Finding the share of S replaced by Se that gives BiSCl (Pnma) a chosen band gap

We want to find the share of S replaced by Se at which BiSCl (Pnma) has a band gap of 1.503 eV, give or take 0.010 eV. To do so, we run calculations with LDA in GPAW. Before these calculations, each structure was relaxed with another method, PBE+D3(BJ). It helps to keep in mind that the calculations cover just 0, 25, 50, 75 and 100 %, and nothing beyond these settings.

The first run, at 25 %, gives 1.547 eV.
Since the result lies above the target and one run says nothing about the trend, a second run follows at 0 %. The result is 1.623 eV.
A straight line through the last two runs reaches the target at about 39 %. The nearest available setting is 50 %, which gives 1.541 eV.
If the result changed in a straight line, the target would lie at about 73 %. The run at 75 %, the nearest available setting, gives 1.537 eV.
Still short of the target, we push on to 100 %. The run there yields 1.472 eV.
Two adjacent settings, 75 % and 100 %, produce results on opposite sides of 1.503 eV, but both are too far from it to count. The search therefore finds no suitable setting. The closest result belongs to 100 %, at 1.472 eV, and linear interpolation between the two puts the target near 88 %.